Finding the biaxial strain in the (001) plane that gives Hf3VCN3 (I4mm) a set volume per atom

The task is to set the biaxial strain in the (001) plane so that the volume per atom of Hf3VCN3 (I4mm) is 11.55 Å³, give or take 0.02 Å³. We use PET-OMat-S calculations in UPET 0.3.1. The runs are limited to -1, -0.5, 0, +0.5 and +1 %.

At 0 %, the first run gives 11.38 Å³.

The value so far is too low. We know that stretching a crystal usually gives it more volume. So the next run used +1 %. It gave 11.55 Å³.

This is within the tolerance, and the search is finished.